## Finding the biaxial strain in the (100) plane that gives Ga3InP4 (Cm) the volume per atom we want

Our goal here is a volume per atom of 21.8 Å³ for Ga3InP4 (Cm), within 0.1 Å³. We vary the biaxial strain in the (100) plane and calculate each setting with PBEsol in VASP 6.6.1. The runs are limited to 0, +1.2, +2.4 and +3.6 %, and nothing in between.

Our first try is at 0 %, and it comes out at 21.3 Å³. Right now we are too low. Here the physics helps: stretching a crystal usually gives it more volume. That points us to +1.2 %, which gives 21.7 Å³. We now hit 21.8 Å³ within the tolerance, which finishes the search after two runs.